### Screening crystals that contain nickel for a specified density

Calculations with PBE in VASP 6.6.1 were used to find, among 9 crystals that contain nickel, one whose density is 10.333 g/cm³, within 0.200 g/cm³. One candidate was calculated at a time.

Below, each candidate is given with its mean atomic mass, which was known in advance.

```
candidate            mean atomic mass (u)
Ni3PdPt2Si3 (Amm2)                     84
Ni2TeO6 (P4_2/mnm)                     38
PrNi2Sb2 (I4/mmm)                     100
NiCu2Ir (Pmm2)                         95
Ni3Sn2PCl (R3m)                        69
InNiCuSb (Pm)                          90
Mn2Ni3Pd3N2 (P4mm)                     63
Ni3Pt (R-3m)                           93
MnIn2Ni4Re (P4/mmm)                    88
```

Among crystals that contain nickel, earlier results indicate that the density is mostly higher where the mean atomic mass is higher. This served as a guide in the search.

For Mn2Ni3Pd3N2, the first candidate, the density came out as 8.308 g/cm³.

Too low a result was obtained, and the next candidate, Ni3PdPt2Si3, was picked for its higher mean atomic mass of 84 u. Its result is 10.532 g/cm³.

This agrees with the target of 10.333 g/cm³ within the tolerance, and the search was concluded with this crystal. In total, two runs were made.